At which biaxial strain in the (0001) plane does the density of HfSe2 (CdI2 type) come to 8.11 g/cm³, within 0.01 g/cm³? We answer this with calculations using LDA in SIESTA 5.4.2. Runs are possible only at -1.5, -1, -0.5 and 0 %, and the search therefore stays within this set.

Starting at 0 %, we find 7.97 g/cm³.
So far the value is too low. We know that stretching a crystal usually lowers its density. The next run therefore uses -0.5 % and returns 8.04 g/cm³.
A straight line through the last two runs reaches the target at about -1.00 %. The nearest available setting is -1 %, and it gives 8.11 g/cm³.
That meets the tolerance, so no further run is needed.

The following table records each run in the sequence in which it takes place.

```
strain (%),density (g/cm³)
0,7.97
-0.5,8.04
-1,8.11
```